To find the strain along [0001] under uniaxial stress at which the density of states near the Fermi level of AgBiO3 (R-3) comes to 0.630 states/eV per atom (within 0.004 states/eV per atom), I did a series of PBEsol calculations with CP2K 2026.2. The crystal structures were relaxed with r2SCAN before these calculations. Only 0, +1.2, +2.4 and +3.6 % are available as settings for these runs.

At 0 %, the first result was 0.691 states/eV per atom. After the first result came back too high at an end of the range, the search could only go one way. +1.2 % was next in line and returned 0.662 states/eV per atom.

Going by a straight line through the last two points, about +2.5 % should hit the target. The nearest setting, +2.4 %, gave 0.633 states/eV per atom. Since that falls inside the tolerance, no further runs were needed. In total it took three runs.